**Locating a desired value of band gap among crystals that contain cadmium**

To find which of 15 crystals that contain cadmium reaches a band gap of 0.37 eV to within 0.08 eV, candidates were calculated in turn using LDA as implemented in Quantum ESPRESSO. Before the calculations, the structures were relaxed with PBE. For all candidates, the mean atomic mass is known beforehand, as shown below.

| candidate | structure | mean atomic mass (u) |
|---|---|---|
| MgIn2Cd2SiO8 | Cm | 45.35 |
| Cd2SeSO8 | Amm2 | 38.65 |
| CdZnS2 | P3m1 | 60.48 |
| ZnCd2Te2S | Cm | 96.24 |
| Cd2AsCl | P3m1 | 83.80 |
| MgZnCdS3 | P3m1 | 49.71 |
| InCdAg2 | Pmm2 | 110.74 |
| Mg3CdO4 | P3m1 | 31.17 |
| CdSnSe2 | P3m1 | 97.27 |
| CdPbTe2 | R-3m | 143.70 |
| Li2CdGeO4 | C222_1 | 32.86 |
| ZnCdSe2 | P3m1 | 83.93 |
| ZnCd2S3 | P3m1 | 64.40 |
| Sc4CdAs4S | R3m | 62.40 |
| Cd2Hg2TeSe2S | Cmm2 | 117.95 |

The choice was guided by earlier results for crystals that contain cadmium, in which a higher mean atomic mass usually accompanied a smaller band gap.

For InCdAg2, the first crystal calculated, the band gap is 0.00 eV. As the value is below the target, ZnCd2Te2S is chosen next for its lower mean atomic mass of 96.24 u, and it gives 0.36 eV. Its result meets the target of 0.37 eV within the tolerance, which identifies it as the crystal sought.